Calculations with PBE+D3(BJ) in VASP 6.6.1 are used to determine the pressure at which the mean nearest-neighbour distance of Si5Ge4C3 (P3m1) equals 2.062 Å, within 0.002 Å. Calculations can be carried out at the following settings only: 0, 2, 4 and 6 GPa.

First, the calculation is carried out at 0 GPa. The result is 2.095 Å.
It is known that pressure usually brings the atoms closer together. With the current value too high, the setting is therefore moved to 2 GPa, and 2.083 Å is obtained.
Drawing a straight line through the two most recent results places the target at about 5.5 GPa. The calculation is carried out at 6 GPa, the setting closest to this, giving 2.063 Å.
At 6 GPa, a value of 2.063 Å is found, which meets the target. The search is therefore complete.